Here the question is which of 17 crystals that contain oxygen reaches a mean nearest-neighbour distance of 1.92 Å, within 0.04 Å. We answer it by calculating one candidate after another with rev-vdW-DF2 in VASP. The known mean atomic mass of the candidates is collected in the following table.

```json
[
  {"candidate": "AgNO2", "structure": "Imm2", "mean atomic mass (u)": 38.5},
  {"candidate": "CaCdTeO", "structure": "Cmcm", "mean atomic mass (u)": 74.0},
  {"candidate": "Li7AgO4", "structure": "Cm", "mean atomic mass (u)": 18.4},
  {"candidate": "NbPb3PO8", "structure": "R3m", "mean atomic mass (u)": 67.2},
  {"candidate": "Cu2C2SN2O", "structure": "Pm", "mean atomic mass (u)": 28.4},
  {"candidate": "HfPbCO", "structure": "P3m1", "mean atomic mass (u)": 103.4},
  {"candidate": "CdSn3O4", "structure": "C2/m", "mean atomic mass (u)": 66.6},
  {"candidate": "Ba2ZnOsO6", "structure": "Fm-3m", "mean atomic mass (u)": 62.6},
  {"candidate": "N2ClO", "structure": "R-3m", "mean atomic mass (u)": 19.9},
  {"candidate": "GaIrO4", "structure": "I4_1md", "mean atomic mass (u)": 54.3},
  {"candidate": "SnPbO2", "structure": "P4/nmm", "mean atomic mass (u)": 89.5},
  {"candidate": "ZnSiPb2O5", "structure": "P3m1", "mean atomic mass (u)": 65.3},
  {"candidate": "MnH4SCl2O", "structure": "C2", "mean atomic mass (u)": 19.8},
  {"candidate": "CuO2", "structure": "I4_1/amd", "mean atomic mass (u)": 31.8},
  {"candidate": "CuSn3O4", "structure": "P4mm", "mean atomic mass (u)": 60.5},
  {"candidate": "MgSn3O4", "structure": "Pmm2", "mean atomic mass (u)": 55.6},
  {"candidate": "Pb2Sb2O5", "structure": "P-3m1", "mean atomic mass (u)": 82.0}
]
```

The choice follows a trend from earlier results for crystals that contain oxygen: those with a higher mean atomic mass mostly have a larger mean nearest-neighbour distance.

For the first candidate, CuSn3O4, the calculation gives 2.14 Å.

Too high, so we pick a crystal with a lower mean atomic mass. The choice is CuO2, at 31.8 u, which gives 1.86 Å.

From the last two results, a linear estimate places the target at a mean atomic mass of about 37.9 u. We choose AgNO2, whose mean atomic mass of 38.5 u is nearest, and obtain 1.50 Å.

The result for AgNO2 runs against the rule of thumb and moves away from the target. Since the mean atomic mass is not the whole story, the search carries on. Since the value is too low, the search moves to MgSn3O4, whose mean atomic mass is higher at 55.6 u. Its result is 2.11 Å.

The linear estimate from the two latest results points to a mean atomic mass near 50.3 u. The closest remaining candidate is GaIrO4, at 54.3 u, which yields 1.94 Å.

The search therefore ends with this crystal, after five runs.